Which of the 11 crystals that contain phosphorus has an effective hole mass of 0.237 mₑ? A result within 0.010 mₑ is accepted, and the effective hole mass is obtained for each candidate separately from PBE calculations in GPAW 26.7.0. The minimum direct gap of each candidate is known from earlier calculations and is listed in the table below.

| candidate | structure | minimum direct gap (eV) |
|---|---|---|
| HfZnP2 | R3m | 1.5 |
| Al3InP4 | P3m1 | 1.7 |
| Li6AsP | P-6m2 | 2.0 |
| AlGa3SbP3 | R3m | 0.5 |
| Al4As3P | I-42m | 1.5 |
| AlP | zinc blende | 3.1 |
| Ga2BP3 | P3m1 | 0.7 |
| Al2GaAsP2 | I-4m2 | 1.7 |
| InAgPCl | P3m1 | 0.8 |
| Al2InP3 | P3m1 | 1.8 |
| BaSrMg4P4 | P-3m1 | 1.7 |

Earlier results for crystals that contain phosphorus show that those with a larger minimum direct gap mostly have a larger effective hole mass. This is used to guide the choice of the next candidate.

The first candidate chosen is HfZnP2. Its effective hole mass is calculated as 0.584 mₑ. The value lies above the target. A candidate with a smaller minimum direct gap is therefore needed, and Ga2BP3, with 0.7 eV, is calculated, giving 0.232 mₑ. This result is within the tolerance of the target, so the search among the crystals is complete.